Pressure and the lattice parameter a of MoSnS4 (P3m1)

At which pressure does the lattice parameter a of MoSnS4 (P3m1) come to 3.423 Å, within 0.005 Å? The question is addressed by calculations with rev-vdW-DF2, carried out in VASP 6.6.1. Runs can be carried out at 0, 2, 4 and 8 GPa, and at no other settings.

A first calculation is made at 0 GPa and gives 3.473 Å. Given that pressure usually shortens the lattice parameters, and that the present value is too high, the setting 2 GPa follows. Its result is 3.447 Å. A straight line through the last two runs reaches the target at about 3.8 GPa. The nearest available setting is 4 GPa, which gives 3.423 Å. Since the target of 3.423 Å is met within the tolerance, the search stops here.

The following table collects every run described in this article, arranged in the sequence in which it was performed.

| pressure (GPa) | a (Å) |
|---|---|
| 0 | 3.473 |
| 2 | 3.447 |
| 4 | 3.423 |